PBEsol calculations in VASP are used to find the biaxial strain in the (0001) plane at which the in-plane stress of SiC (P3m1) equals −8.3 GPa to within 0.8 GPa. Runs are available at -1.5, -0.75, +0.75 and +1.5 % and at no other settings.

A first calculation at +0.75 % returns 4.0 GPa. The value obtained so far is too high. Since more stretching needs more tensile stress, the next run uses −0.75 %, which gives −4.3 GPa. The linear estimate from the last two runs is about −1.47 %. The nearest setting we can use is −1.5 %, and it gives −8.8 GPa. This is within the tolerance, so the search is complete.